## Matching a wanted surface energy within films that contain aluminium

Which of 9 films that contain aluminium has a surface energy of 1.129 J/m², within 0.020 J/m²? We calculate the surface energy one candidate at a time with EAM in LAMMPS.

Earlier calculations already provide the mean nearest-neighbour distance for every candidate, listed here.

```
candidate	crystal structure	film	mean nearest-neighbour distance (Å)
Ti2AlCu(001)	P2_1/m	15.0 Å	2.657
AlPt(110)	P4/mmm	6.8 Å	2.654
MgAl(10-10)	R-3m	9.6 Å	2.799
AlCu2Ag2(11-20)	R3m	4.2 Å	2.606
AlCu3Pt4(100)	I4/mmm	5.9 Å	2.583
AlCoAg(11-20)	P3m1	7.0 Å	2.566
Al4Ag(100)	C2/m	8.2 Å	2.737
TiAl2(001)	I4_1/amd	12.1 Å	2.816
ZrAl3(100)	I4/mmm	6.0 Å	2.891
```

Earlier results for films that contain aluminium show that those with a larger mean nearest-neighbour distance mostly have a lower surface energy. This guides the choice of candidates.

We begin with Ti2AlCu(001), which gives 1.616 J/m². To bring the value down, the next candidate has a larger mean nearest-neighbour distance. This is MgAl(10-10) at 2.799 Å, giving 0.648 J/m². Linear estimate from the last two results: a mean nearest-neighbour distance of about 2.728 Å. The nearest remaining candidate, Al4Ag(100) at 2.737 Å, gives 1.104 J/m². Status: no match found. The rule guiding the search, together with the results so far, puts the required mean nearest-neighbour distance between 2.657 Å and 2.737 Å. None of the candidates not yet computed lies there. Closest result: Al4Ag(100), with 1.104 J/m².